Adjusting pressure to reach a set volume per atom for NaLi2TiCuSe4 (P-42m)

PBE calculations in GPAW are used to find at which pressure the volume per atom of NaLi2TiCuSe4 (P-42m) equals 23.634 Å³, within 0.100 Å³. Calculations can be carried out only at the following settings: 0, 1, 2 and 4 GPa.

The first run, at 0 GPa, gives 25.282 Å³. It is known that pressure lowers the volume per atom. With the current value too high, the search moves to 2 GPa, and the run returns 23.681 Å³. The search is complete, since this value is within the tolerance.